Target: a transverse speed of sound of 1.7 km/s, within 0.1 km/s, among 11 crystals that contain beryllium. Candidates are calculated sequentially with PET-OMat-S in UPET 0.3.1. The table below gives the known mean atomic mass of every candidate.

```
candidate	structure	mean atomic mass (u)
Be2Cd3TeS4	I-4m2	61
BeAl2SiN4	I-42m	18
ZnBe3Se4	P-43m	51
Be2Cd5S7	R3m	57
Mg3Be3Cd2S8	Cmm2	36
Ta6ZnBeGa2	Amm2	130
HfBe12	I4/mmm	22
BeS	zinc blende	21
BeCd5Te4Se2	P3m1	103
Ta3BeGa	Cmmm	124
Be4CdSe5	I-4m2	54
```

For crystals that contain beryllium, earlier calculations indicate that a lower transverse speed of sound mostly accompanies a higher mean atomic mass. The candidates are ranked accordingly.

The search starts with Be2Cd5S7. Its transverse speed of sound comes out at 2.0 km/s. The result lies above the target. We therefore move to a higher mean atomic mass and try Be2Cd3TeS4 (61 u), which gives 1.9 km/s. As the value exceeds the target, a crystal with a higher mean atomic mass is chosen next. This is BeCd5Te4Se2, at 103 u, and the result is 1.7 km/s. As this falls within the tolerance, the search ends with this crystal after three runs.